A screen of crystals of space group Pmma by maximum zone-centre phonon frequency without LO shift

Calculations with PBEsol, run in VASP 6.6.1, are made one candidate at a time to find which of 11 crystals of space group Pmma reaches a maximum zone-centre phonon frequency without LO shift of 204.92 cm⁻¹, within 9.00 cm⁻¹. For each candidate, the bulk modulus is already available from earlier calculations.

```
candidate  bulk modulus (GPa)
PtW                       330
NbPt                      256
Nb3V                      183
TaPt                      271
SiSn                       60
PtRe                      358
HfWO5                     205
IrW                       367
CuAuSn2                    90
IrMo                      342
CaPbO2                     65
```

Earlier results indicate that, for crystals of space group Pmma, the maximum zone-centre phonon frequency without LO shift is mostly lower where the bulk modulus is higher. The choice of candidates follows this pattern.

First in line is CaPbO2, with a calculated value of 326.05 cm⁻¹.

This is too high, so a crystal with a higher bulk modulus is tried next: CuAuSn2, whose bulk modulus is 90 GPa. It gives 206.95 cm⁻¹.

This crystal is the one that was looked for, and the search ends here.